The question here is which of 9 helium interstitials has a defect formation energy of 0.502 eV, within 0.100 eV, with the defect formation energy calculated for one candidate at a time at the r2SCAN level in the unnamed plane-wave code.

Earlier calculations provide the maximum shift of a host atom for every candidate, as summarised below.

<table>
<tr><th>candidate</th><th>crystal structure</th><th>defect</th><th>max. shift of a host atom (Å)</th></tr>
<tr><td>GaAlSb2</td><td>P3m1</td><td>He interstitial, cell of 37 atoms</td><td>0.04</td></tr>
<tr><td>ThLuAl6</td><td>P-6m2</td><td>He interstitial, cell of 25 atoms</td><td>0.31</td></tr>
<tr><td>Cd2SeS</td><td>I-42d</td><td>He interstitial, cell of 41 atoms</td><td>0.08</td></tr>
<tr><td>Sc4Ir7Si6</td><td>Im-3m</td><td>He interstitial, cell of 35 atoms</td><td>0.63</td></tr>
<tr><td>Nb3S4</td><td>P6_3/m</td><td>He interstitial, cell of 29 atoms</td><td>0.00</td></tr>
<tr><td>MoN</td><td>P6_3mc</td><td>He interstitial, cell of 33 atoms</td><td>0.13</td></tr>
<tr><td>AgPd2Sn</td><td>P4/mmm</td><td>He interstitial, cell of 33 atoms</td><td>0.24</td></tr>
<tr><td>ThAu2</td><td>P6/mmm</td><td>He interstitial, cell of 37 atoms</td><td>0.33</td></tr>
<tr><td>Na3InP2O8</td><td>C2/m</td><td>He interstitial, cell of 43 atoms</td><td>0.12</td></tr>
</table>

Earlier results for helium interstitials point to a common trend: where the maximum shift of a host atom is larger, the defect formation energy is mostly higher as well. This relation guided the choice of candidates.

The first calculation, for the He interstitial in ThLuAl6, returns 3.099 eV. As the result exceeds the target, the search turns to a crystal with a smaller maximum shift of a host atom, namely the He interstitial in Nb3S4 (0.00 Å), and obtains 0.012 eV. Drawing a straight line through the two most recent results places the target at a maximum shift of a host atom of roughly 0.05 Å, which leads to the He interstitial in GaAlSb2 (0.04 Å) and a result of 0.419 eV. This value matches the target of 0.502 eV within the tolerance, so this crystal is the one sought.